# Screening crystals of space group R32 for a chosen value of density

The question is which of 14 crystals of space group R32 has a density of 16.4 g/cm³ to within 0.5 g/cm³. The density is obtained candidate by candidate from MACE-MPA-0 calculations in MACE 0.3.16. For each candidate, the mean atomic mass is known in advance, as the following table shows.

| candidate | mean atomic mass (u) |
|---|---|
| MgHfAl2O6 | 35.28 |
| Lu2YAlO6 | 56.18 |
| AlGaS3 | 38.58 |
| GaInO3 | 46.51 |
| Mg2Zn | 38.00 |
| CaTiRu2O6 | 38.61 |
| LiCuPt2O6 | 55.66 |
| InFeO3 | 43.73 |
| AlIn3O6 | 46.74 |
| Ba3Al3SiGe2 | 74.03 |
| TaW2N3 | 98.44 |
| AgAu5 | 182.12 |
| Mn6TeSe5 | 71.01 |
| LaTiAl2O6 | 33.67 |

Among crystals of space group R32, a higher mean atomic mass has mostly gone together with a higher density in earlier results. This trend, which we apply only within crystals of space group R32, guides our choice. We start with AlIn3O6 and obtain a density of 6.5 g/cm³. As this falls short, the next choice is AgAu5, whose mean atomic mass of 182.12 u is higher, and its result is 16.7 g/cm³. The search is thus finished after two runs, since this crystal is the one we set out to find.